## Target mean nearest-neighbour distance for Ga2SbAs (R3m): search over strain along [0001] under uniaxial stress

For Ga2SbAs (R3m), we look for the strain along [0001] under uniaxial stress at which the mean nearest-neighbour distance equals 2.493 Å to within 0.001 Å. Each run uses PBEsol in VASP. The setting can take the values -1.5, -1, -0.5 and 0 %, and runs at intermediate settings are not possible.

At 0 %, the first result is 2.503 Å.

The current result is too high, and stretching a crystal usually moves its atoms apart. The search accordingly continues with -1 % and obtains 2.497 Å.

A linear estimate from the last two runs puts the target near -1.67 %. We run at -1.5 %, the closest available setting, and obtain 2.493 Å.

That meets the target of 2.493 Å within the tolerance. The search ends after three runs.